**Al6As5P (Pm): setting the minimum direct gap by changing the biaxial strain in the (001) plane**

This search looks for the biaxial strain in the (001) plane at which the minimum direct gap of Al6As5P (Pm) comes to 0.82 eV, within 0.03 eV. Each run uses LDA in GPAW. Before these calculations, the structures had been relaxed with r2SCAN. Only the values -4.5, -3, -1.5 and 0 % can be sampled in the calculations.

The search begins at 0 %, which gives 1.33 eV. Run one used the outermost setting, and the value came out too high. The remaining settings are all on one side. The search moved to -3 %. This run gave 1.04 eV.

The last two runs, joined by a straight line, point to about -5.3 %. At -4.5 %, the nearest available setting, the result is 0.82 eV. This value is close enough to the target. The search is complete after three runs.

The following table gives all runs above, in the sequence in which they were made.

| strain (%) | minimum direct gap (eV) |
|---|---|
| 0 | 1.33 |
| -3 | 1.04 |
| -4.5 | 0.82 |